Task: among 12 crystals of space group Pnma, find one with a volume per atom of 23.4 Å³, within 0.5 Å³. I compute one candidate at a time, using PBE in VASP. The table gives the known mean atomic mass of every candidate.

| candidate | mean atomic mass (u) |
|---|---|
| NdInCoCu4 | 82 |
| Mg2SnS4 | 42 |
| PrVB2 | 53 |
| MgRuO3 | 35 |
| Ba2Sb | 132 |
| ErNi2Pb | 123 |
| TmCoSn | 116 |
| FeMoP | 61 |
| HfMoSi | 101 |
| Cr2NiSn2 | 80 |
| TbGaCo | 96 |
| Sm3MnAs2 | 109 |

Earlier results for crystals of space group Pnma show that those with a higher mean atomic mass mostly have a larger volume per atom. I use this to choose candidates.

1. The first calculation, for NdInCoCu4, gives 15.9 Å³.
2. Too low a result was obtained, and the next candidate, Sm3MnAs2, was picked for its higher mean atomic mass of 109 u. Its result is 23.6 Å³.

That matches 23.4 Å³, so the search ends here.